Calculations with PBEsol in ABINIT were made for one candidate after another, to find among 11 crystals that contain phosphorus one with a minimum direct gap of 0.298 eV within 0.070 eV.

Before the search, the formation energy of each candidate was known from earlier calculations. The values were these.

```
candidate   structure  formation energy (eV/atom)
AlGa5As2P4         Cm                       -0.39
AlGa2SbP2       I-4m2                       -0.31
AlGa2Sb2P       I-4m2                       -0.15
Al2InAs2P        P3m1                       -0.36
Ga3P2N           Imm2                       -0.35
Al2BAs2P         P3m1                       -0.17
Al3As2P          P3m1                       -0.48
Al2InSbP2       I-4m2                       -0.26
Ga3InTl2P6      P-4m2                       -0.14
Li2SbPO6          R-3                       -1.82
Al2AsP          P-4m2                       -0.50
```

Among crystals that contain phosphorus, a higher formation energy had mostly gone with a smaller minimum direct gap in earlier results, and the candidates were chosen accordingly.

Calculation began with Al3As2P, whose minimum direct gap came out at 2.110 eV. Since the value was above the target, the search moved to a higher formation energy with AlGa2Sb2P, at -0.15 eV/atom, which gave 0.525 eV. The value lay above the target. Ga3InTl2P6, with a higher formation energy of -0.14 eV/atom, was calculated next and gave 0.326 eV. This crystal was the one sought, and no further candidates were examined.